**Finding the share of Hf replaced by Si that gives HfO2 (rutile) a chosen lattice parameter a**

Here we search for one setting. What share of Hf replaced by Si brings the lattice parameter a of HfO2 (rutile) to 4.81 Å? We accept any result within 0.03 Å. The runs use VASP 6.6.1 with r2SCAN. The available settings are 0, 25, 50, 75 and 100 %. No values in between can be computed here.

Run one, at 25 %, gives 4.66 Å. We are too low, and one point says nothing about the slope. Next we run at 75 %, and get 4.36 Å. A linear estimate gives about 0 %. We pick 0 %, the closest available setting. The run gives 4.82 Å. This is within the tolerance, and the search ends. In total we made three runs.